### Searching sheets that contain tellurium for a target minimum direct gap

Which of 11 sheets that contain tellurium has a minimum direct gap of 1.098 eV, within 0.050 eV? We answer this by calculating one candidate at a time with r2SCAN+D3(BJ) in VASP 6.6.1.

The following table gives, for each candidate, the mean nearest-neighbour distance as found in earlier calculations.

```
candidate,form,mean nearest-neighbour distance (Å)
GaInTe2,"parallel, Te over a hollow",2.6840
Ga3In3Te2Se4,2 layers,2.5626
HgPbTe2,"parallel, Te over a hollow",2.8896
BiSbTe2S,single layer,2.9247
TeSeO6,single layer,1.8338
ScSbTe2Se,2 layers,2.8531
Bi2Te2Se,"parallel, Te over Te",3.0184
GaIn5Te3Se3,single layer,2.6373
Bi2Sb4Te3Se6,single layer,2.8615
Al8Te2Se3S3,single layer,2.4234
ScSbTe3,single layer,2.9337
```

Earlier results for sheets that contain tellurium show that those with a larger mean nearest-neighbour distance mostly have a smaller minimum direct gap. This guides the choice of the next candidate.

We start with Al8Te2Se3S3 and obtain a minimum direct gap of 1.704 eV.

Since we are above the target, we move to a larger mean nearest-neighbour distance. GaInTe2, at 2.6840 Å, gives 1.280 eV.

Linear estimate from the last two points: a mean nearest-neighbour distance of about 2.7959 Å. The closest remaining candidate is ScSbTe2Se, at 2.8531 Å, and it yields 0.540 eV.

After three runs, the search comes to an end without finding the crystal. With a target of 1.098 eV, the results and the guiding rule narrow the mean nearest-neighbour distance to the range from 2.6840 Å to 2.8531 Å. None of the candidates not yet computed lies inside it. The result closest to the target was that of GaInTe2, at 1.280 eV.